The question is at which share of Si replaced by Pb the volume per atom of Si3GeSnC3 (Pmm2) reaches 20.75 Å³, within 0.30 Å³. I answered it with MACE-MPA-0 calculations in MACE 0.3.16. The settings available are 0, 33.3, 66.7 and 100 %. No other values can be run.

The run at 0 % is the starting point, and it yields 14.15 Å³. Too low on the first try, and that try was already at one end of the range. So the remaining candidates all lie on one side, and the next run uses 66.7 %, giving 18.64 Å³. Fitting a straight line to the last two runs suggests 98 %. The closest setting on offer is 100 %, and the result is 20.70 Å³. The result is within the tolerance around the target, which ends the search after three runs.